Finding a crystal with a chosen density among crystals of three elements

This section records a search among 16 crystals of three elements for one with a density of 9.38 g/cm³, with a tolerance of 0.30 g/cm³. Candidates are calculated one after another with PBEsol using the unnamed plane-wave code. For every candidate, the mean atomic mass is known in advance:

```
candidate,mean atomic mass (u)
Co5Si3Ge2 (P4/mmm),52.4
CsZnF3 (cubic perovskite),51.1
YAlO3 (I4/mcm),32.8
Rb5KF6 (C2/m),48.4
WGeSn (C2/m),125.1
TaAl3Ru2 (P4mm),77.3
Sc3InN (Pm-3m),52.7
ScGa3O6 (Cm),35.0
ZnCdO2 (P3m1),52.4
NbCo2Rh (P4/mmm),78.4
AlIn4P5 (R3m),64.1
BaTiO3 (P2_1/m),46.6
Al7Sb4As3 (Cm),64.3
GaInS3 (C2/m),56.1
V2Zn5Pt (C222),78.0
TiCu2Ag (I-4m2),70.7
```

In earlier results for crystals of three elements, a higher density was mostly found where the mean atomic mass was higher. This relation, limited to crystals of three elements, is used to select candidates.

The first candidate is TaAl3Ru2, with a density of 8.99 g/cm³. This is too low, so the next candidate has a higher mean atomic mass: NbCo2Rh, with 78.4 u. It gives 10.42 g/cm³. The result is above the target, which points to a crystal with a lower mean atomic mass. V2Zn5Pt, whose mean atomic mass is 78.0 u, gives 9.42 g/cm³. The search therefore ends here, after three runs, with this crystal as the answer.